**Target Fermi velocity for Fe2NiPt (Pmm2), varying the biaxial strain in the (010) plane**

For Fe2NiPt (Pmm2), the biaxial strain in the (010) plane is varied until the Fermi velocity is 3.131 ×10⁵ m/s within 0.010 ×10⁵ m/s. Each run is a PBEsol calculation in Quantum ESPRESSO. Runs are possible only at -1.5, -1, -0.5 and 0 %.

At 0 % the result is 3.004 ×10⁵ m/s. Since the first run was at the end of the range and already came out too low, the search can move in one direction only. −0.5 % gives 3.055 ×10⁵ m/s. Right direction, but too short a step. Going further, to −1 %, gives 3.104 ×10⁵ m/s. By a straight line through the last two points, the target lies at about −1.28 %. The run at −1.5 %, the closest setting available, gives 3.152 ×10⁵ m/s. No setting meets the target of 3.131 ×10⁵ m/s. The results of −1.5 % and −1 %, neighbouring settings, lie on either side of it, but neither is within the tolerance. Closest is −1.5 %, with 3.152 ×10⁵ m/s. A straight line between the two results reaches 3.131 ×10⁵ m/s at about −1.28 %.

Table of these runs, chronological:

| strain (%) | mean Fermi velocity (×10⁵ m/s) |
|---|---|
| 0 | 3.004 |
| −0.5 | 3.055 |
| −1 | 3.104 |
| −1.5 | 3.152 |